Calculations with PET-OMat-S in UPET are made for one candidate after another, to find which of 12 crystals that contain silver has an elastic constant C11 of 112 GPa within 6 GPa.

The table below lists the formation energy for each candidate, taken from earlier calculations.

| candidate | structure | formation energy (eV/atom) |
|---|---|---|
| CuAgAu2 | Heusler | -0.008 |
| Ga2Ag3Au3 | P-6m2 | -0.069 |
| Co2AgIr | P4/mmm | 0.368 |
| Ca2AgAuSb4 | P-4m2 | -0.509 |
| AlAgTe2 | P-3m1 | -0.200 |
| NiAg | I4_1/amd | 0.265 |
| In2AgAuPd2 | P-6m2 | -0.264 |
| TiTaAg2 | P4/mmm | 0.221 |
| AgAu4PdSn2 | R3m | -0.125 |
| NiCuAg4Sn2 | P-4m2 | -0.001 |
| Ba3AgN | P6_3/mmc | -0.323 |
| NaAg3Cl4 | P-43m | -0.920 |

Earlier results for crystals that contain silver show that those with a higher formation energy mostly have a higher elastic constant C11. This guides the choice of candidates.

1. First, Ba3AgN is calculated, giving 31 GPa.
2. This is too low, so a crystal with a higher formation energy is taken next: TiTaAg2, whose formation energy is 0.221 eV/atom. It gives 170 GPa.
3. Drawing a straight line through the two latest results gives a formation energy of about -0.006 eV/atom. CuAgAu2, with -0.008 eV/atom, is closest among those left and yields 115 GPa.

At 115 GPa, the result for CuAgAu2 meets the target of 112 GPa, and the search ends after three runs.